Biaxial strain in the (100) plane as a means of setting the mean nearest-neighbour distance of Cs2CoSe2 (Ibam)

This page records a search for the biaxial strain in the (100) plane that brings the mean nearest-neighbour distance of Cs2CoSe2 (Ibam) to 2.862 Å (tolerance 0.002 Å), using PBEsol as implemented in the unnamed code. Calculations are available only at -1.6, -0.8, 0, +0.8 and +1.6 %.

The search begins at 0 %, where the result is 2.852 Å.

So far the value is too low. It is known that stretching a crystal usually moves its atoms apart. The search therefore continues with +0.8 %, and the result is 2.863 Å.

The tolerance is satisfied with this run, which concludes the search after two runs.

If the results are interpolated, the exact value of 2.862 Å is expected at about +0.727 %.